Which of 14 crystals of space group Cm has a Debye temperature of 434.12 K, within 10.00 K? The Debye temperature is calculated with MACE-MPA-0 in MACE, one candidate at a time. The table below lists the volume per atom of each candidate, taken from earlier calculations.

| candidate | volume per atom (Å³) |
|---|---|
| Al2Ga4SbPN4 | 16.37 |
| Ca5MgSe6 | 34.56 |
| Ta2W3N5 | 10.29 |
| Si3Ge2SnC2 | 16.19 |
| AlGaInP3 | 22.72 |
| SiGe4Sn3C2 | 20.88 |
| TaW2Si5Ge | 14.06 |
| Co2Pt5RuSi8 | 14.27 |
| KTlAg6Se4 | 25.06 |
| NiPd7B4 | 12.73 |
| Cd6TeSe5 | 31.31 |
| NiPtRu2 | 13.74 |
| Al4In2As5P | 24.81 |
| Al8In2As5P5 | 22.98 |

For crystals of space group Cm, previous results suggest a simple guide: where the volume per atom is larger, the Debye temperature is mostly lower. The candidates are picked with this in mind.

For SiGe4Sn3C2, the first candidate, the calculated Debye temperature is 274.29 K. The result falls short, and the next choice is NiPd7B4, whose volume per atom of 12.73 Å³ is smaller. It yields 331.41 K. Because this is too low, we try Ta2W3N5, which has a smaller volume per atom (10.29 Å³), and obtain 458.11 K. After three runs, the search ends without a match. The results so far and the rule that guided the search place the wanted crystal at a volume per atom between 10.29 Å³ and 12.73 Å³, yet none of the untried candidates falls in that range. The closest result was that of Ta2W3N5, at 458.11 K.